At which strain along [110] under uniaxial stress does the density of Ca3PbO (Pm-3m) equal 4.80 g/cm³, within 0.01 g/cm³? The question is answered by MACE-MPA-0 calculations in MACE. Calculations can be carried out only at the following settings: -1, 0, +1 and +2 %.

The first run, at 0 %, gives 4.83 g/cm³. At this stage the result was too high. It is known that stretching a crystal usually lowers its density. Accordingly, the search moved to +2 %, where the calculated value was 4.77 g/cm³. Drawing a straight line through the two latest results gives about +1.0 % for the target. The run is made at +1 %, the nearest available setting, and yields 4.80 g/cm³. This result lies within the tolerance, and the search ended.